At which pressure does the mean nearest-neighbour distance of HfTiMo2O8 (P2/m) come to 2.0181 Å, within 0.0010 Å? I answered this with calculations using MACE-MPA-0 in MACE. Only 0, 2.5, 5 and 7.5 GPa can be used as settings.

A first run at 0 GPa results in 2.0389 Å. At this point the result was too high. It is known that pressure usually brings the atoms closer together, so the next run used 2.5 GPa and gave 2.0287 Å. A straight line through the last two runs reaches the target at about 5.1 GPa. The nearest available setting is 5 GPa, which gives 2.0187 Å. This is within the tolerance of the target, so I stopped the search here.